**Matching a required minimum direct gap within a set of crystals of four elements**

From 15 crystals of four elements, a crystal is to be identified whose minimum direct gap is 2.9 eV, within 0.1 eV. The minimum direct gap is obtained one candidate at a time from PBE0 calculations in VASP 6.6.1. Before these calculations, the structures were relaxed with PBEsol. The following table gives the mean atomic mass of all candidates, as known beforehand.

| candidate | mean atomic mass (u) |
|---|---|
| Ba2ZrTiO6 (Amm2) | 51.0 |
| Mg4SiSnO8 (F-43m) | 26.6 |
| Ba2ScTaO6 (Pmm2) | 59.7 |
| MgCdSeS (P3m1) | 61.9 |
| MgZn2TeSe2 (P3m1) | 73.4 |
| Mg2SiSnAs4 (I-4) | 61.9 |
| Al2CuAgSe4 (I-4) | 67.7 |
| ZrHfSi2S8 (I-4m2) | 48.5 |
| In6Sb3AsP2 (Pmm2) | 99.3 |
| BaSrTi2O6 (Amm2) | 41.7 |
| Ba2TiPbO6 (Fm-3m) | 62.6 |
| AlGa2InO6 (R3) | 37.7 |
| TiSiSn2O8 (Cmm2) | 36.8 |
| MgAl2Se2S2 (I4_1md) | 42.9 |
| Ca2TiSnO6 (Fm-3m) | 34.3 |

Among crystals of four elements, the minimum direct gap has in earlier results mostly fallen as the mean atomic mass rises, and the search is guided accordingly. The first candidate is In6Sb3AsP2, whose minimum direct gap comes out as 1.1 eV. The result lies below the target. The next choice is therefore MgZn2TeSe2, whose mean atomic mass of 73.4 u is lower. Its result is 2.5 eV. The last two results, joined by a straight line, point to a mean atomic mass of about 66.0 u. The nearest candidate left is Al2CuAgSe4 (67.7 u), which gives 2.9 eV. The search is thus complete: this crystal meets the requirement within the tolerance.